Screening of point defects in crystals that contain tungsten for a target change in volume per atom

The task is to find, among 16 point defects in crystals that contain tungsten, one whose change in volume per atom equals -1.098 % within 0.100 %. Each candidate is calculated in turn with VASP at the rev-vdW-DF2 level. In the following table, the distance to the site's neighbours known from earlier calculations is shown for each candidate.

\begin{tabular}{lrrr}
\hline
candidate & crystal structure & defect & mean distance to neighbours (Å) \\
\hline
WTe2 & P6\_3/mmc & Se-doped, cell of 24 atoms & 2.56 \\
WMoTe3Se & Pm & 16.7\% Bi & 2.90 \\
WMoTeS3 & P3m1 & P-doped, cell of 24 atoms & 2.45 \\
WMoTe2S2 & P3m1 & N-doped, cell of 24 atoms & 2.00 \\
NbWTeS3 & P3m1 & I-doped, +0.8\% biaxial strain in the (0001) plane, cell of 24 atoms & 2.75 \\
NbWSe2S2 & P-6m2 & 25\% Cl & 2.52 \\
WMo3Te5Se3 & P3m1 & Br-doped, cell of 36 atoms & 2.67 \\
WMo2Te6 & P3m1 & Re-doped, cell of 36 atoms & 2.70 \\
W2Se3S & P3m1 & P-doped, cell of 24 atoms & 2.44 \\
CrWSe4 & P-6m2 & P-doped, cell of 24 atoms & 2.41 \\
WMoTe2Se2 & P3m1 & Bi-doped, +2.25\% biaxial strain in the (0001) plane, cell of 24 atoms & 2.92 \\
W2Mo2Se7S & P3m1 & Fe-doped, cell of 36 atoms & 2.45 \\
HfWTe3S & P3m1 & Ta-doped, cell of 24 atoms & 2.51 \\
TaWTe2Se2 & P3m1 & Br-doped, +2\% biaxial strain in the (0001) plane, cell of 24 atoms & 2.76 \\
WMoS4 & P-6m2 & Nb-doped, +1.6\% biaxial strain in the (0001) plane, cell of 24 atoms & 2.45 \\
TaWSeS3 & P3m1 & 5.56\% Sb & 2.92 \\
\hline
\end{tabular}

The choice is guided by earlier results for point defects in crystals that contain tungsten, in which the change in volume per atom is mostly larger where the distance to the site's neighbours is larger.

The first candidate is Ta-doped HfWTe3S, and its change in volume per atom comes out as -1.449 %.

As the value lies below the target, Se-doped WTe2 is selected, having a larger distance to the site's neighbours of 2.56 Å. It gives -1.052 %.

The search is ended here, since this crystal is the one sought. It was found after two runs.